For Na3Sb (P6_3/mmc), we seek the pressure at which the minimum direct gap comes to 1.72 eV within 0.04 eV, using r2SCAN calculations in GPAW 26.7.0. Calculations are available only at 0, 2, 4, 6 and 8 GPa, so the answer must be chosen from these settings.

The search begins at 2 GPa with a value of 1.23 eV. The value is too low so far, and the direction of change is not yet known, so 6 GPa is tried next. The result is 1.58 eV. From a linear estimate based on the last two runs, the target should lie near 7.6 GPa. The run at 8 GPa, the nearest available setting, gives 1.72 eV. This meets the target of 1.72 eV within the tolerance, and no further runs are needed.